Among 13 crystals of space group Cm, we look for a formation energy of −1.8677 eV/atom, within 0.0800 eV/atom, and run PBEsol in VASP on one candidate at a time. From earlier calculations, the mean nearest-neighbour distance of each candidate is known:

| candidate | mean nearest-neighbour distance (Å) |
|---|---|
| Al2GaP3 | 2.3624 |
| TaBi2SbO8 | 2.0190 |
| Ta3Nb2N5 | 2.2104 |
| AlIn2BSbAs3 | 2.3648 |
| NaLiSb2Se4 | 2.6461 |
| YSc3Si6N8O6 | 1.7597 |
| V4AlPd2Bi | 2.4918 |
| Al3Ga3Sb2P4 | 2.4037 |
| TiSiN2O | 1.7220 |
| Al7Ga2As6P3 | 2.4081 |
| Ga2In4Sb3As3 | 2.6249 |
| Ge2Sb2Te3S2 | 2.6418 |
| LaScNb2O8 | 1.9657 |

The search draws on earlier results for crystals of space group Cm, in which the formation energy is mostly higher where the mean nearest-neighbour distance is larger.

The first candidate is Al3Ga3Sb2P4, and its formation energy comes out as −0.3319 eV/atom.

Too high. The next candidate, LaScNb2O8, has a smaller mean nearest-neighbour distance (1.9657 Å) and yields −3.1436 eV/atom.

A linear estimate from the last two results suggests a mean nearest-neighbour distance of about 2.1645 Å. Among those left, Ta3Nb2N5 is closest with 2.2104 Å. Its result is −1.3692 eV/atom.

The result exceeds the target. We therefore pick TaBi2SbO8, whose mean nearest-neighbour distance is smaller at 2.0190 Å, and obtain −1.8755 eV/atom.

This crystal is the one the search looks for, so it ends here.